## Crystals of space group Pmm2: finding a match for a target maximum zone-centre phonon frequency without LO shift

Which of these 9 crystals of space group Pmm2 has a maximum zone-centre phonon frequency without LO shift of 707.8 cm⁻¹, within 10.0 cm⁻¹? We find out by calculating maximum zone-centre phonon frequency without LO shift for one candidate after another with PET-MAD-S 1.6 in UPET. Here is the mean nearest-neighbour distance of each candidate, from earlier calculations:

```
candidate,mean nearest-neighbour distance (Å)
TiTaCu6,2.53
Sr2Li2AsP,2.75
ZrHf2TiSi4,2.65
Ca2Li2AsP,2.65
Hf2SiC,2.44
TaVSnC,2.16
ZnGeCS,2.06
Ba2Li2AsP,2.84
SiSn,2.56
```

Here's a helpful pattern: among crystals of space group Pmm2, the mean nearest-neighbour distance and the maximum zone-centre phonon frequency without LO shift tend to move in opposite directions. A larger mean nearest-neighbour distance mostly means a lower maximum zone-centre phonon frequency without LO shift.

1. Starting with Ca2Li2AsP, the result is 456.7 cm⁻¹.
2. Too low. Next is TaVSnC, whose mean nearest-neighbour distance is smaller at 2.16 Å, and it gives 699.4 cm⁻¹.

That's within the tolerance of the target, so we have found our crystal.